For Sn2Pb3S5 (C2/m), a volume per atom of 24.944 Å³ is wanted, within 0.009 Å³. The strain along [100] under uniaxial stress that gives it is found from PET-OMAD-S calculations in UPET. Only the settings -1.6, -0.8, 0, +0.8 and +1.6 % are available for runs.

The search is started at +0.8 %. The result is 24.907 Å³.

+1.6 % is chosen next. The reason is that the current value is too low and stretching a crystal usually gives it more volume. The run at +1.6 % gives 24.947 Å³. With this, the tolerance is met after two runs. No further runs are made.